The task is to find the biaxial strain in the (111) plane at which GaCo (CsCl type) has a Fermi velocity of 2.604 ×10⁵ m/s, within 0.006 ×10⁵ m/s. Calculations with r2SCAN, run in the unnamed plane-wave code, provide the answer. The available runs cover -1.5, -0.75, 0, +0.75 and +1.5 % and nothing in between.

We start at 0 % and obtain 2.642 ×10⁵ m/s.

That is too high, and a single run does not show which way to go, so a second run follows at −0.75 %. It gives 2.664 ×10⁵ m/s.

Treating the change between the last two runs as linear, we expect the target near +1.30 %. The run at +1.5 %, the nearest available, gives 2.564 ×10⁵ m/s.

A straight line through the last two runs reaches the target at about +0.60 %. The nearest available setting is +0.75 %, which gives 2.603 ×10⁵ m/s.

The value meets the target of 2.604 ×10⁵ m/s within the tolerance. The search is complete after four runs.